At which pressure does the change in volume per atom of Ge4Se3S (Pm) reach −5.380 %, within 0.300 %? Calculations with rev-vdW-DF2 in VASP 6.6.1 answer this. Calculations are available only at 1, 2, 3 and 4 GPa.

At 3 GPa, the first result is −7.642 %. The result falls short of the target, and one run cannot show the way, so a run at 1 GPa follows. It yields −3.109 %.

The last two runs, joined by a straight line, reach the target at about 2.0 GPa. The run at 2 GPa, the nearest setting, yields −5.580 %. The result is within the tolerance, so the search stops here, after three runs.

Below, the same runs appear in the order in which they were carried out.

```
pressure (GPa)  change in volume (%)
3                             −7.642
1                             −3.109
2                             −5.580
```